Finding the pressure that gives LaYIn2O6 (P3m1) a chosen lattice parameter a

For LaYIn2O6 (P3m1), the question is at which pressure the lattice parameter a reaches 3.673 Å, within 0.003 Å. Calculations with CHGNet 0.3.0 in the chgnet package answer it one run at a time. Only the following settings can be computed: 0, 3, 6 and 9 GPa.

The search opens at 0 GPa, with a result of 3.698 Å.

The value so far is too high. Since pressure usually shortens the lattice parameters, the next setting to try is 6 GPa, on the side this points to. It gives 3.666 Å.

The target lies between the results at 0 GPa and 6 GPa, so the next run is at 3 GPa, between the two. It gives 3.683 Å.

Here the search comes up empty. The results for 3 GPa and 6 GPa lie on either side of 3.673 Å, and there is no setting between them to try. Neither is within the tolerance, though 6 GPa is the closer one, with 3.666 Å. Joining the two results with a straight line gives an estimate of about 4.8 GPa.